## Search over share of As replaced by P for the density of GaInAs2 (R3m)

Goal: find the share of As replaced by P at which the density of GaInAs2 (R3m) reaches 4.5 g/cm³, within 0.1 g/cm³. Calculations with PBEsol in VASP. Only 0, 16.7, 66.7, 83.3 and 100 % are open for calculation.

The starting run, at 83.3 %, yields 4.7 g/cm³. Result too high, direction unknown. At 100 %: 4.5 g/cm³. That meets the target of 4.5 g/cm³ within tolerance. Search closed after two runs.